Which of 10 films with (001) faces that contain indium has a surface energy of 0.409 J/m², within 0.040 J/m²? Candidates were calculated one at a time with PET-OMat-S in UPET 0.3.1.

Earlier calculations had already given the mean nearest-neighbour distance of every candidate. These values are listed below.

\begin{tabular}{lrrr}
\hline
candidate & crystal structure & film & mean nearest-neighbour distance (Å) \\
\hline
ScInO3(001) & C2/m & 6.6 Å & 2.1188 \\
In2WO6(001) & P4\_2/mnm & 4.8 Å & 1.9931 \\
Na2InCuP2(001) & P-4m2 & 14.2 Å & 2.7376 \\
In(001) & bcc & 17.1 Å & 3.2732 \\
GaInO3(001) & C2/m & 11.8 Å & 1.9159 \\
ScInN2(001) & I4\_1/amd & 4.5 Å & 2.2099 \\
In2Ni3Bi2(001) & C2/m & 15.4 Å & 2.6325 \\
InSb(001) & Pa-3 & 11.9 Å & 2.8400 \\
In2Ni3Sb2(001) & C2/m & 10.3 Å & 2.5715 \\
Sc4InN5(001) & I4/m & 6.8 Å & 2.2130 \\
\hline
\end{tabular}

The candidates were ordered using earlier results for films with (001) faces that contain indium: in those, a larger mean nearest-neighbour distance mostly meant a lower surface energy.

First, ScInO3(001) was calculated: 0.664 J/m².

Being too high, the result pointed to a larger mean nearest-neighbour distance. In2Ni3Sb2(001) (2.5715 Å) was calculated next and gave 0.885 J/m².

With In2Ni3Sb2(001), the result moved away from the target despite its mean nearest-neighbour distance. The rule of thumb did not hold here, and the search went on. Being too high, the result pointed to a larger mean nearest-neighbour distance. In(001) (3.2732 Å) was calculated next and gave 0.389 J/m².

That result was within the tolerance, and the search among the crystals ended with this one.